Screening crystals of four elements for a chosen value of volume per atom

Among 13 crystals of four elements, we look for one whose volume per atom is 11.87 Å³, allowing 0.40 Å³. Each candidate's volume per atom is calculated in turn using SevenNet-0 in SevenNet.

The mean atomic mass is already known for every candidate and is listed below:

| candidate | mean atomic mass (u) |
|---|---|
| TiCr2WC2 (P4mm) | 60 |
| GdCN2F (Cmcm) | 43 |
| Na2TaNbO6 (R3) | 42 |
| NiH2SO5 (C2/c) | 19 |
| NaLiSc2O4 (C2/m) | 23 |
| Co2Ni3Pd3Ge8 (Pm) | 75 |
| LaTaPb2O6 (P4/mmm) | 83 |
| Co2NiCu4Pt (P4mm) | 78 |
| Zr3SnO4F6 (Fm-3m) | 41 |
| ZrNbPb2O6 (Fm-3m) | 69 |
| TaCrCN (Pmm2) | 65 |
| BiSb3Te4Se2 (Pm) | 124 |
| Sr3BPO3 (P6_3/mmc) | 44 |

Since earlier results for crystals of four elements show that a higher mean atomic mass mostly comes with a larger volume per atom, we choose the next candidate with this in mind.

For the first candidate, Na2TaNbO6, the calculation gives 12.39 Å³.

The value is too high. A lower mean atomic mass should help, so we take Zr3SnO4F6, whose mean atomic mass is 41 u, and obtain 12.05 Å³.

This crystal satisfies the target of 11.87 Å³, which ends the search.